We look for the strain along [001] under uniaxial stress at which Al2AsP (P-4m2) has a mean nearest-neighbour distance of 2.3848 Å, within 0.0008 Å, using LDA calculations in Quantum ESPRESSO. Calculations are available only at the following settings: -3, -1.5, 0, +1.5 and +3 %.

We start at 0 % and obtain 2.3823 Å.

The value so far is too low. Since stretching a crystal usually moves its atoms apart, the next run moves to +3 %, which gives 2.3909 Å.

Drawing a straight line through the last two results puts the target near +0.9 %. At the nearest setting, +1.5 %, the result is 2.3863 Å.

No available setting reaches the tolerance. The results for 0 % and +1.5 %, which are neighbours, lie on either side of the target of 2.3848 Å. Choosing the closer one gives +1.5 % with 2.3863 Å. On a straight line between them the target lies at about +0.9 %.